At what thickness of a film with (111) faces does the density of states near the Fermi level of TiPt3 (Cu3Au type) come to 0.665 states/eV per atom? A result within 0.010 states/eV per atom is accepted, and each run is made with PBE in CP2K. All structures used here had been relaxed beforehand, with PBEsol. It is assumed that runs are possible at 6.8, 9, 11.3 and 13.5 Å and at no other settings.

At 13.5 Å, the calculation yields 0.403 states/eV per atom.
The first run was made at the extreme setting, and the value obtained is too low. Only settings on one side remain, so 11.3 Å is taken next. It gives 0.443 states/eV per atom.
Since the last step did not go far enough, 9 Å is tried next, in the same direction. The result is 0.491 states/eV per atom.
As the previous step was correct in direction but short of the target, the next run is made at 6.8 Å, giving 0.669 states/eV per atom.
This is within the tolerance, and the search is ended.